**Matching the density of ZnO2 (Pa-3) to a target by changing the biaxial strain in the (001) plane**

We search for the biaxial strain in the (001) plane that brings the density of ZnO2 (Pa-3) to 5.586 g/cm³ ± 0.010 g/cm³. All runs use r2SCAN in the unnamed code. Runs are possible only at -4.5, -3, -1.5 and 0 %.

We start at -4.5 %. The result is 5.855 g/cm³.

So far the value is too high. We know that stretching a crystal usually lowers its density. The search therefore moves to -3 % and obtains 5.770 g/cm³.

A linear estimate from the last two runs puts the target near +0.2 %. We run at 0 %, the closest setting, and get 5.591 g/cm³.

That is close enough to 5.586 g/cm³. No further runs are needed.